In this section I look among 10 crystals that contain strontium for one whose volume per atom is 30.6 Å³, to within 0.6 Å³. Each candidate was calculated in turn with PBE, using the unnamed plane-wave code.

The following table shows the mean atomic mass for each candidate, known in advance.

| candidate | structure | mean atomic mass (u) |
|---|---|---|
| SrAl2O2 | P-3m1 | 34.7 |
| Sr3O2 | Pm-3m | 59.0 |
| SrO | WC type | 51.8 |
| SrSnS3 | cubic perovskite | 60.5 |
| Sr2SnO3 | Cmmm | 57.0 |
| SrInO4 | P4/mmm | 44.4 |
| SrZr2O3 | I4/mmm | 53.0 |
| SrTiC | P4/mmm | 49.2 |
| Sr2MgTe3 | I4/mmm | 97.1 |
| SrB2Te4 | I422 | 88.5 |

My choice is guided by earlier results for crystals that contain strontium, in which those with a higher mean atomic mass mostly also show a larger volume per atom. The search starts with Sr3O2. Its volume per atom is 25.5 Å³. Too low. The next choice is therefore SrSnS3, with a higher mean atomic mass of 60.5 u. Its result is 25.7 Å³. The result is below the target. Moving to a higher mean atomic mass, I took SrB2Te4, at 88.5 u, which gives 29.1 Å³. As the value is too low, I went on to Sr2MgTe3, whose mean atomic mass of 97.1 u is higher. The calculation gives 34.5 Å³. In all, I made four runs in this search. On the evidence of those runs and of the rule by which candidates were chosen, the crystal I was seeking should have a mean atomic mass between 88.5 u and 97.1 u, but no candidate left untried lies in that interval. The closest value among my results was 29.1 Å³, obtained for SrB2Te4.